# Search over uniaxial strain along x for a target shortest interatomic distance of MoP (CsCl type)

At which uniaxial strain along x does the shortest interatomic distance of MoP (CsCl type) come to 2.559 Å, to within 0.002 Å? Calculations with PBEsol in the unnamed code are used to find out. Settings other than -2.18, -0.57, 0 and +1.97 % cannot be run.

A first calculation at -0.57 % yields 2.572 Å. The last value is too high. Because stretching a crystal usually moves its atoms apart, the search moves to -2.18 %. The result there is 2.558 Å.

This is within the tolerance, and the search ends. An interpolation between the runs places the exact value of 2.559 Å near -2.065 %.